**The band gap as a selection criterion for crystals that contain magnesium**

This experiment searches 13 crystals that contain magnesium for a band gap of 7.1 eV, allowing 0.3 eV either way. Each candidate is calculated separately with HSE06@PBE, using GPAW. Before these calculations, the crystal structures had been relaxed with r2SCAN.

The table gives the known mean atomic mass of all candidates.

| candidate | structure | mean atomic mass (u) |
|---|---|---|
| Mg3CdF8 | P2/m | 28.1 |
| Mg2Zn5CdO8 | Pm | 38.5 |
| MgZn3O4 | Pc | 35.6 |
| MgZn5O6 | P3m1 | 37.3 |
| Mg2Ge2SeC2S | Fmm2 | 41.1 |
| MgZnO2 | P-3m1 | 30.4 |
| Ca3MgF8 | Pm-3m | 24.7 |
| NaMgF3 | Pnma | 20.9 |
| Lu2MgO4 | I4/mmm | 62.6 |
| MgZrO3 | Cm | 32.7 |
| MgHfIn2O6 | P-3m1 | 52.8 |
| MgCl2 | rutile | 31.7 |
| Mg3Zn2Cd3O8 | Pmm2 | 41.8 |

The choice of candidates is guided by a trend seen in earlier results for crystals that contain magnesium: where the mean atomic mass is higher, the band gap is mostly smaller.

Starting with Mg3Zn2Cd3O8, the calculated band gap is 2.3 eV.

Since the value is too low, the next crystal should have a lower mean atomic mass. The choice is NaMgF3, at 20.9 u, and it yields 9.4 eV.

A straight line through the last two results puts the target at a mean atomic mass of about 27.7 u. Of the remaining candidates, Mg3CdF8 comes nearest (28.1 u), and it gives 7.0 eV.

The deviation is within the tolerance. The crystal sought has therefore been found after three runs.